# Adjusting biaxial strain in the (0001) plane to reach a target density in Ta3SnS6 (P6_3/mcm)

The aim of this series is to determine at which biaxial strain in the (0001) plane the density of Ta3SnS6 (P6_3/mcm) reaches 6.748 g/cm³, within 0.006 g/cm³. Calculations with CHGNet 0.3.0 in the chgnet package are used to answer this. The available settings are limited to -3, -2, -1 and 0 %, and calculations at intermediate values are not possible.

The initial run was made at 0 % and produced 6.645 g/cm³.

Because stretching a crystal usually lowers its density, a value that is too low indicates which side of the range to pursue. The run at -2 % was chosen on that basis and yields 6.747 g/cm³. The result is within the tolerance, so no further runs are required.